The question is which of 14 crystals that contain carbon has a Young's modulus of 154 GPa, within 20 GPa. The Young's modulus is calculated with PET-MAD-S 1.6 in UPET, one candidate at a time.

The table below lists the formation energy of every candidate, taken from earlier calculations.

```json
[
  {"candidate": "Hf2TaCN2 (Pm)", "formation energy (eV/atom)": -1.4910},
  {"candidate": "Hf2TiC3 (I4/mmm)", "formation energy (eV/atom)": -1.0631},
  {"candidate": "Si4GeSnC2 (P3m1)", "formation energy (eV/atom)": 0.3701},
  {"candidate": "In3Tl5C6 (Pm)", "formation energy (eV/atom)": 1.2666},
  {"candidate": "Ta2Nb2CN3 (P3m1)", "formation energy (eV/atom)": -1.0273},
  {"candidate": "ZrVCN (P4/mmm)", "formation energy (eV/atom)": -0.9953},
  {"candidate": "BaZn2TeC (P3m1)", "formation energy (eV/atom)": -0.1608},
  {"candidate": "Ta4VCN4 (Cm)", "formation energy (eV/atom)": -1.1969},
  {"candidate": "NbSiC2 (Pm)", "formation energy (eV/atom)": -0.0434},
  {"candidate": "SiGe4C7 (Cm)", "formation energy (eV/atom)": 0.8281},
  {"candidate": "TiNbCN (Cm)", "formation energy (eV/atom)": -1.2577},
  {"candidate": "HfTa2CN2 (P3m1)", "formation energy (eV/atom)": -1.1781},
  {"candidate": "HfTaMoC3 (C2/m)", "formation energy (eV/atom)": -0.6201},
  {"candidate": "Ba2Cu2CS (P-6m2)", "formation energy (eV/atom)": -0.2872}
]
```

For crystals that contain carbon, earlier results show that a higher formation energy mostly goes with a lower Young's modulus, and this guides the choice.

The search starts with Hf2TiC3, which gives 418 GPa.

Since the result lies above the target, the next candidate should have a higher formation energy. The choice is NbSiC2 (-0.0434 eV/atom), giving 245 GPa.

A straight line through the two latest results suggests a formation energy near 0.4930 eV/atom. The remaining crystal closest to it is Si4GeSnC2 (0.3701 eV/atom), with a result of 150 GPa.

The result meets the target of 154 GPa within the tolerance, so this is the crystal sought.